Finding the biaxial strain in the (0001) plane at which GeTe (R3m) reaches a target band gap

Which biaxial strain in the (0001) plane gives GeTe (R3m) a band gap of 0.348 eV? We accept results within 0.020 eV. The calculations use VASP with PBEsol. The choice is limited to -1.5, -0.75, 0, +0.75 and +1.5 %. A run at a setting in between is not possible.

We start at 0 %. The result is 0.399 eV.

We are above the target. To find the direction, we also run at +1.5 %. This gives 0.480 eV.

By a straight line through the last two runs, the target lies near -0.94 %. The nearest setting is -0.75 %. It yields 0.319 eV.

So none of the available settings works. The results for the neighbours -0.75 % and 0 % enclose 0.348 eV, yet both lie outside the tolerance. The nearer one is -0.75 %, with 0.319 eV. A straight line through both results reaches 0.348 eV near -0.48 %.

The runs are summed up in the table that follows. They appear in the order in which they were made.

| strain (%) | band gap (eV) |
|---|---|
| 0 | 0.399 |
| 1.5 | 0.480 |
| -0.75 | 0.319 |